In this example we had 8 crystals that contain gallium and wanted to find one with a Fermi velocity of 5.62 ×10⁵ m/s, within 0.20 ×10⁵ m/s. We calculated the Fermi velocity with PBEsol in VASP, one candidate at a time. The structures used here came from an earlier relaxation with PBE. The table below lists the mean atomic mass of each candidate, which was already known before the search.

```
candidate  structure  mean atomic mass (u)
AlGaCo2       P4/mmm                 53.64
GaAlSb2           Cm                 85.06
AlGaFe2       P4/mmm                 52.10
LiGa2Ru      Heusler                 61.86
GaInP2          C2/m                 61.62
GaNi2Ru      Heusler                 72.04
YGa2          P6/mmm                 76.12
CaGa2         P6/mmm                 59.84
```

We used a trend seen in earlier results for crystals that contain gallium: those with a higher mean atomic mass mostly had a higher Fermi velocity. This guided which candidate we picked. We started with AlGaFe2. Its Fermi velocity was 2.60 ×10⁵ m/s. The last value was too low, so we looked for a higher mean atomic mass. With 61.86 u, LiGa2Ru fit, and it gave 6.91 ×10⁵ m/s. From a linear estimate through the last two points, the target lay near a mean atomic mass of 58.94 u. The nearest candidate left was CaGa2, with 59.84 u. Its result was 5.68 ×10⁵ m/s. Its result fell within the tolerance of the target, and we ended the search after three runs.